# Which strain along [010] under uniaxial stress gives SiGeSn2O8 (Cmmm) the density I wanted

I wanted to find the strain along [010] under uniaxial stress at which SiGeSn2O8 (Cmmm) has a density of 6.256 g/cm³, give or take 0.007 g/cm³, and used MACE-MPA-0+D3(BJ) in MACE 0.3.16 to get there. Runs are only possible at -3, -2, -1 and 0 %, so I'll stick to those.

First I tried −1 %. That gives 6.207 g/cm³. The current value is too low. I went to −3 % because stretching a crystal usually lowers its density, and that run returned 6.306 g/cm³.

Linearly, the last two runs point to about −2.0 %. I used −2 %, the nearest available setting, which comes out at 6.257 g/cm³. That meets the target within the tolerance, after three runs.